The aim of this series is to determine at which strain along [001] under uniaxial stress the density of HfO2 (P4_2/nmc) reaches 10.38 g/cm³, within 0.01 g/cm³. Calculations with PBE in VASP are used to answer this. The available settings are limited to -1, -0.5, 0, +0.5 and +1 %, and calculations at intermediate values are not possible.

The initial run was made at −0.5 % and produced 10.42 g/cm³. Because stretching a crystal usually lowers its density, a value that is too high indicates which side of the range to pursue. The run at +0.5 % was chosen on that basis and yields 10.34 g/cm³. A straight line through the last two runs reaches the target at about 0.00 %. The nearest available setting is 0 %, which gave 10.38 g/cm³. This lies within the tolerance of the target, and the search is concluded after three runs.